# Minimum direct gap of S (P3_121) as a function of biaxial strain in the (11-20) plane

Goal: find the biaxial strain in the (11-20) plane at which the minimum direct gap of S (P3_121) equals 2.197 eV to within 0.020 eV. Method: PBE+D3(BJ) calculations in VASP 6.6.1. The available settings are 0, +0.8, +1.6 and +2.4 %. Values between them cannot be run.

We start at +0.8 %. The result is 2.072 eV. The value is below the target. With only one run we cannot tell which way to move, so we try +1.6 %. The result is 1.951 eV. A straight line through the last two runs reaches the target at about −0.03 %. The nearest available setting is 0 %, and it gives 2.196 eV. The result meets the target of 2.197 eV within the tolerance. The search stops here.